We search for the strain along [100] under uniaxial stress that brings the volume per atom of SiPbCl6 (C2) to 28.291 Å³ ± 0.020 Å³, using PBE+D3(BJ) in VASP. The accessible settings are limited to -2.4, -1.2, 0, +1.2 and +2.4 %.

The search begins at 0 %, with a result of 28.033 Å³. The value so far is too low. Since stretching a crystal usually gives it more volume, the next run uses +2.4 %, which gives 28.282 Å³. The tolerance is met, and the search concludes.